# Using the biaxial strain in the (100) plane to reach a given volume per atom for Y2HfTiO7 (Cm)

The task is to find the biaxial strain in the (100) plane at which Y2HfTiO7 (Cm) has a volume per atom of 15.328 Å³, within 0.010 Å³. The calculations are carried out with PBEsol in VASP. Calculations can only be run at the following settings: -0.5, 0, +0.5 and +1 %.

The first calculation is made at 0 % and gives 15.247 Å³. The value so far is too low. Since stretching a crystal usually gives it more volume, the next setting should be +1 %, which gives 15.399 Å³. From a straight line through the two most recent points, the target lies near +0.53 %. At +0.5 %, the nearest available setting, the result is 15.323 Å³. This result is close enough to the target, so no further runs are needed.